The aim is to find the thickness of a film with (001) faces at which Ti2NbCN2 (Immm) has a mean nearest-neighbour distance of 2.099 Å, to within 0.002 Å. The runs use SevenNet-l3i5 in SevenNet 0.13.0. Calculations can be done at 4.6, 9.1, 13.7 and 18.3 Å and at no other setting.

The first run, at 13.7 Å, gives 2.126 Å.

That is too high. One run alone does not tell which way to go, so the next is at 9.1 Å. It gives 2.111 Å.

That step went the right way but not far enough, so the next run is further on, at 4.6 Å. It gives 2.099 Å.

Close enough to the target of 2.099 Å. The search ends after three runs.